Calculations with WC in PySCF 2.15.1 are made, candidate by candidate, to find which of 12 crystals that contain tellurium reaches a minimum direct gap of 1.95 eV within 0.06 eV. Structural relaxation had been carried out separately, with PBEsol, prior to these calculations. Each candidate is listed below with its known mean atomic mass.

<table>
<tr><th>candidate</th><th>mean atomic mass (u)</th></tr>
<tr><td>AlCuTe2 (I-42d)</td><td>86.4</td></tr>
<tr><td>Pb3TeSeS (P3m1)</td><td>143.4</td></tr>
<tr><td>Pb2TeS (R-3m)</td><td>143.5</td></tr>
<tr><td>ZnCdTe2 (P-4m2)</td><td>108.2</td></tr>
<tr><td>Zn2TeSe (P3m1)</td><td>84.3</td></tr>
<tr><td>La8Te3SO8 (P4/mmm)</td><td>82.7</td></tr>
<tr><td>BaTeO3 (P2_1/m)</td><td>62.6</td></tr>
<tr><td>BaTe3 (P-42_1m)</td><td>130.0</td></tr>
<tr><td>K5AgTe3 (P-62m)</td><td>76.2</td></tr>
<tr><td>Pb2TeSe (P3m1)</td><td>155.2</td></tr>
<tr><td>PbTe (rock salt)</td><td>167.4</td></tr>
<tr><td>CdTe (zinc blende)</td><td>120.0</td></tr>
</table>

A trend is known from earlier results for crystals that contain tellurium: a higher mean atomic mass mostly goes with a smaller minimum direct gap. It is applied here to guide the choice.

1. A value of 0.69 eV is calculated for the first candidate, CdTe.
2. A lower mean atomic mass is sought because the last value is too low. The candidate BaTeO3 (62.6 u) is taken and gives 2.59 eV.
3. By linear estimate, the target corresponds to a mean atomic mass of about 81.9 u. The next candidate is therefore La8Te3SO8, whose mean atomic mass is 82.7 u. It gives 1.92 eV.

This crystal is therefore the one sought, and the search ends after three runs.